Among 9 crystals that contain germanium, one is sought whose minimum direct gap equals 2.251 eV to within 0.200 eV. Calculations with G0W0@PBE in VASP 6.6.1 are made for a single candidate at a time. The geometries used here are not relaxed with the same method as the properties. They come from an earlier relaxation with PBE.

The candidates, with their previously known mean atomic masses, are these:

<table>
<tr><th>candidate</th><th>structure</th><th>mean atomic mass (u)</th></tr>
<tr><td>GeC</td><td>zinc blende</td><td>42</td></tr>
<tr><td>GeCO4</td><td>F-43m</td><td>25</td></tr>
<tr><td>Si3GeO8</td><td>C2/m</td><td>24</td></tr>
<tr><td>Rb2GeF6</td><td>P-3m1</td><td>40</td></tr>
<tr><td>GeTe</td><td>rock salt</td><td>100</td></tr>
<tr><td>Si5Ge3</td><td>P3m1</td><td>45</td></tr>
<tr><td>GeSnO4</td><td>P-42_1m</td><td>43</td></tr>
<tr><td>Mg2SiGeO6</td><td>R3</td><td>25</td></tr>
<tr><td>Y2SiGeO7</td><td>Cm</td><td>36</td></tr>
</table>

Earlier results for crystals that contain germanium show that those with a higher mean atomic mass mostly have a smaller minimum direct gap, and this guides the choice of candidates.

The first candidate is GeSnO4, whose minimum direct gap comes out at 1.956 eV. The result lies below the target. The next choice, Rb2GeF6, has a lower mean atomic mass of 40 u and gives 10.034 eV. This is too high, so a crystal with a higher mean atomic mass comes next: GeC, whose mean atomic mass is 42 u. It gives 4.111 eV. The search ends without a match. Judging by the results so far and the rule used to guide the search, the sought crystal should have a mean atomic mass between 42 u and 43 u, yet none of the untried candidates falls within that range. The closest result was that of GeSnO4, at 1.956 eV.